**Which of the crystals of three elements has the wanted minimum direct gap**

Here we look for a crystal among 15 crystals of three elements with a minimum direct gap of 4.0 eV, within 0.1 eV, calculating the minimum direct gap with r2SCAN in VASP candidate by candidate. Each crystal structure had first been relaxed with PBEsol, and these calculations build on that.

Below is the mean atomic mass of each candidate, known beforehand.

```
candidate	mean atomic mass (u)
Hf5GeN8 (F-43m)	76.9
Rb3TaO8 (I-42m)	47.1
ZnSiO3 (R-3)	28.3
SnPb4Te5 (R-3m)	158.6
Hf3TiO8 (Amm2)	59.3
Hf3Si3N8 (R3)	52.3
InAlSb2 (P3m1)	96.3
LaSb5O12 (R-3m)	52.2
Cs3Bi7Se12 (Cm)	127.7
ScAl2N3 (I-4m2)	23.5
ScSbSe3 (R3m)	80.7
K2SnCl6 (Fm-3m)	45.5
TaAgO3 (R-3c)	67.4
V2PbO6 (Pnma)	45.0
Lu2AsN (P3m1)	109.7
```

For crystals of three elements, earlier results point to a simple pattern: the mean atomic mass and the minimum direct gap tend to move in opposite directions. A higher mean atomic mass mostly means a smaller minimum direct gap, and the choice follows from that.

The first crystal calculated is LaSb5O12. Its minimum direct gap is 3.8 eV.

Too low. Moving to a lower mean atomic mass, the next choice is Rb3TaO8 (47.1 u), which yields 4.1 eV.

The result falls within the tolerance, so this crystal is the answer and no more candidates need checking.